This entry records a search for the strain along [001] under uniaxial stress at which TiO2 (Pnma) has a transverse strain of -0.32 %, to within 0.06 %. All runs use HSE06 in the unnamed plane-wave code. No settings other than -2.4, -1.2, +1.2 and +2.4 % could be computed in this series.

The initial run at -1.2 % returned 0.33 %. It is known that a crystal that is stretched in one direction usually shrinks across it. As the present value is too high, the search moved to +2.4 %, which gave -0.64 %. According to a linear estimate based on the last two runs, the target lies at about +1.2 %. The nearest possible setting is +1.2 %, and it gave -0.31 %. The target is thus met within the tolerance, and the search concludes.